The task is to find, among 9 crystals of space group I-42d, one whose elastic constant C13 is 49 GPa, within 1 GPa. Candidates are calculated one after another with LDA in CP2K 2026.2. From earlier calculations, the mean nearest-neighbour distance of each candidate is already known:

```
candidate  mean nearest-neighbour distance (Å)
Si2SnC                                    2.09
GeS2                                      2.21
CdSiAs2                                   2.42
TlAgSe2                                   2.60
GaAgTe2                                   2.65
CdSnAs2                                   2.60
ZnPbP2                                    2.40
ZnSnSb2                                   2.65
CdGeAs2                                   2.47
```

Among crystals of space group I-42d, a larger mean nearest-neighbour distance has mostly gone with a lower elastic constant C13 in earlier results, and this guides which candidate we try.

Candidate one: CdGeAs2. Result: 51 GPa.

The value is above the target. A larger mean nearest-neighbour distance is therefore sought, and TlAgSe2 (2.60 Å) is calculated next, giving 50 GPa.

This is the crystal we were looking for, so the search ends here.